This search runs through 9 films that contain oxygen one at a time, calculating the electron affinity with r2SCAN+rVV10 in VASP 6.6.1, until one gives 4.23 eV within 0.08 eV. Structural relaxation was done in advance, with r2SCAN.

From earlier calculations, the band gap is known for each candidate. The values are:

```
candidate         crystal structure    film  band gap (eV)
FeHO2(100)                   Pmn2_1   8.3 Å           0.60
TiGeO4(010)                    Cmmm   6.4 Å           2.17
TiO2(100)                    rutile   9.2 Å           2.79
ZrSiO4(110)                I4_1/amd   9.4 Å           4.71
LaVO4(110)                 I4_1/amd  10.5 Å           3.21
ScAl2GaO6(10-10)              P-3m1  10.9 Å           2.96
Ta2O5(010)                     Pmmn  19.5 Å           1.45
ThSeO(100)                   P4/nmm   6.0 Å           2.36
CaMoO4(001)                  I4_1/a   5.7 Å           4.04
```

Among films that contain oxygen, a larger band gap has mostly gone with a smaller electron affinity in earlier results. The search uses this as a guide.

Run 1: TiO2(100), with an electron affinity of 5.26 eV.

The value is too high. The candidate CaMoO4(001) has a larger band gap, 4.04 eV, and its result is 3.64 eV.

By a linear estimate, the target corresponds to a band gap of about 3.58 eV. Among the remaining crystals, LaVO4(110) at 3.21 eV is closest. It gives 4.21 eV.

This matches 4.23 eV within the tolerance. The search ends here.